At which biaxial strain in its plane does the band gap of GeAsSe (single layer) reach 1.629 eV, within 0.010 eV? PBEsol calculations in GPAW answer this. No setting other than 0, +1, +2 and +3 % can be run.

The run at +1 % comes first and returns 1.841 eV. Too high. With a single point the direction is unknown, so we try +3 %, which gives 1.631 eV. That meets the target 1.629 eV within the tolerance. Search complete after two runs.